## Density of LuNbSi2O8 (I-4m2) as a function of biaxial strain in the (001) plane

The task for LuNbSi2O8 (I-4m2) is to find the biaxial strain in the (001) plane that brings its density to 5.72 g/cm³, within 0.02 g/cm³, using PBE calculations in CP2K. We can run at -3, -1.5, 0, +1.5 and +3 %, with nothing in between.

At 0 %, the first calculation returns 5.61 g/cm³. With the value too low and the fact that stretching a crystal usually lowers its density, -3 % is the next setting to run. It yields 5.85 g/cm³. The target should fall at about -1.4 %, going by a straight line through the last two runs. -1.5 % is the nearest available choice and gives 5.73 g/cm³. Close enough to 5.72 g/cm³. Done after three runs.